A search is made among 9 crystals of space group P4_2/mnm for an elastic constant C12 of 43.59 GPa, within 6.00 GPa. One candidate at a time is calculated, with PBEsol in Quantum ESPRESSO 7.5.

Values of mean nearest-neighbour distance from earlier calculations are given for each candidate in the table below.

| candidate | mean nearest-neighbour distance (Å) |
|---|---|
| SiO2 | 1.7658 |
| MgP2O6 | 1.7341 |
| MgSe | 2.5524 |
| MgAs2O6 | 1.8601 |
| SnO2 | 2.0693 |
| CdO | 2.1624 |
| MgS | 2.4271 |
| BeO | 1.6181 |
| ZnO | 1.9375 |

Among crystals of space group P4_2/mnm, a larger mean nearest-neighbour distance has mostly gone with a lower elastic constant C12 in earlier results. The choice is guided by this.

1. For MgS, taken first, the elastic constant C12 is 49.77 GPa.
2. The value lies above the target. A larger mean nearest-neighbour distance is therefore sought, and MgSe, at 2.5524 Å, gives 42.71 GPa.

This crystal matches the target, so the search is stopped. Total: two runs.